The target was a density of states near the Fermi level of 1.08 states/eV per atom for Pd (fcc), within 0.02 states/eV per atom, reached by varying the share of Pd replaced by Ru. The calculations used PBEsol in Quantum ESPRESSO. Runs were possible only at 25, 50, 75 and 100 %.

A first calculation at 25 % returned 1.52 states/eV per atom.
Since the opening run sat at the edge of the available settings and came out too high, only one direction was left to search. 75 % followed and returned 1.18 states/eV per atom.
From a straight line through the last two points, the target lay at about 90 %. A run at the nearest available setting, 100 %, returned 1.07 states/eV per atom.
The result fell inside the tolerance, so no further runs were made. The search took three runs.